Which of these 12 crystals of space group Cm that contain phosphorus has a band gap of 1.490 eV, within 0.080 eV? To answer that, the candidates were calculated one at a time with HSE06 in VASP 6.6.1. The crystal structures themselves had been relaxed beforehand with a different method, r2SCAN. What we did know from the start is the mean atomic mass of each crystal:

```
candidate,mean atomic mass (u)
Al4Sb2AsP,57
Al3GaIn2As3P3,58
Al3Ga3AsP5,43
Ta2AsP,117
GaInAsP,73
Ga5SbAs3P,73
In6SbAs2P3,88
In6Sb2As2PN,94
Ga2In4AsP5,69
Cd2GeSnAsP3,73
AlIn4As4P,82
B6AsP5,25
```

A helpful pattern from earlier work on crystals of space group Cm that contain phosphorus is that those with a higher mean atomic mass mostly have a smaller band gap. We can use that to decide which candidate to try.

The search begins with Ta2AsP. Its band gap is 0.000 eV.

The result is below the target. I therefore moved to a crystal with a lower mean atomic mass, namely GaInAsP (73 u), which gives 1.230 eV.

A straight line through the last two results puts the target at a mean atomic mass of about 64 u. Of the crystals left, Ga2In4AsP5 comes nearest (69 u), and it gives 1.507 eV.

This crystal is the answer, since its result is within the tolerance of the target.